# Searching crystals of space group R-3m that contain boron for a target elastic constant C13

Here the question is which of 12 crystals of space group R-3m that contain boron gives an elastic constant C13 of 88.7 GPa. A deviation of 5.0 GPa is allowed. The elastic constant C13 is calculated candidate by candidate, using MACE-MPA-0 in MACE. For each candidate, the mean nearest-neighbour distance has already been calculated. The values are collected below.

```
candidate	mean nearest-neighbour distance (Å)
Hf2BO	2.343
GeB4	1.859
Al2CoB6	1.893
B6Sb	1.837
Ba2HgB2O6	1.749
TiTaB2	2.273
Sr2HgB2O6	1.725
Al2RuB6	1.917
Hf8B3NO4	2.298
Al2CuB6	1.934
TaNbB2	2.301
MnAl2B6	1.904
```

Among crystals of space group R-3m that contain boron, a larger mean nearest-neighbour distance mostly goes with a higher elastic constant C13. Earlier results show this. We use it to pick the next candidate. First comes GeB4. Its result is 69.7 GPa. This lies below the target. A larger mean nearest-neighbour distance should help. Al2CuB6 is taken next, with a mean nearest-neighbour distance of 1.934 Å. The result is 91.5 GPa. This is the crystal we were looking for.